**Screening crystals that contain titanium for a target elastic constant C44**

Target: an elastic constant C44 of 100.4 GPa, within 7.0 GPa, among 15 crystals that contain titanium. Each candidate is calculated separately with PET-MAD-S 1.6 in UPET.

Earlier calculations give the formation energy of every candidate, listed below.

| candidate | formation energy (eV/atom) |
|---|---|
| TiMo3N4 (P-6m2) | -0.851 |
| Ti3Ta2NbC6 (P3m1) | -0.914 |
| ZrTiPd2Sn2 (P-4m2) | -0.726 |
| Ti4ZnGeC2 (P-6m2) | -0.807 |
| HfTiTaN3 (P3m1) | -1.648 |
| TiTaAl2 (P3m1) | -0.099 |
| TiSiC2 (P-4m2) | -0.208 |
| Hf3TiAl2C2 (P3m1) | -0.786 |
| HfTi2CN2 (P3m1) | -1.695 |
| TiNbN2 (P4/nmm) | -1.577 |
| HfTiN2 (P4/mmm) | -1.930 |
| Hf2TiSi3 (P-3m1) | -0.550 |
| TiSn3S8 (R-3m) | -0.753 |
| Ti3TaAl2N2 (P3m1) | -1.175 |
| Ti3AlSi (Pm-3m) | 0.078 |

The choice leans on earlier results for crystals that contain titanium, where a higher formation energy has mostly meant a lower elastic constant C44. The first run is for HfTiTaN3: 175.6 GPa. Too high. Going to a higher formation energy, I picked Ti3Ta2NbC6 (-0.914 eV/atom), which gives 200.8 GPa. Against the rule of thumb, Ti3Ta2NbC6 moved away from the target. Formation energy is a guide, not the whole story. Since the result is too high, the next candidate has a higher formation energy. Ti3AlSi (0.078 eV/atom) gives 14.6 GPa. A straight line through the last two results puts the target at a formation energy of about -0.379 eV/atom. Among the remaining candidates, TiSiC2 comes nearest, at -0.208 eV/atom. It gives 87.3 GPa. That's too low, so next is a crystal with a lower formation energy: Hf2TiSi3, at -0.550 eV/atom. It gives 104.5 GPa. That is the one. Finished after five runs.